Which of 14 crystals that contain aluminium has a density of 4.64 g/cm³, within 0.20 g/cm³? We calculate the density for one candidate at a time, with WC in SIESTA. The mean atomic mass is already known for every candidate. The table lists it.

```
candidate,mean atomic mass (u)
AlCu2Ag (F-43m),65
AlIn3P4 (P-43m),62
Al7Sb2As2P3 (R3m),48
YAl3N4 (Pm-3m),28
Al6SbAs4P (Cm),51
LaZn2AlAs (P4/nmm),74
LiAl (Fd-3m),17
Ta3Al5W2 (P4/mmm),105
AlGa3O6 (R3),33
AlGaPN (Pmn2_1),35
Al2O3 (C2/m),20
YScAlInN4 (P2/m),41
Al2GaAs3 (P3m1),58
Al2GaSb2N (P3m1),64
```

Among crystals that contain aluminium, a higher mean atomic mass mostly goes with a higher density. Earlier results show this. It guides our choice.

We begin with AlGa3O6 and obtain 5.77 g/cm³. Too high. We need a lower mean atomic mass, so we take Al2O3 (20 u). It gives 3.58 g/cm³. Linear estimate puts the mean atomic mass at about 26 u, so YAl3N4 (28 u) is next. It gives 4.50 g/cm³. This is the crystal we want. It took three runs to find it.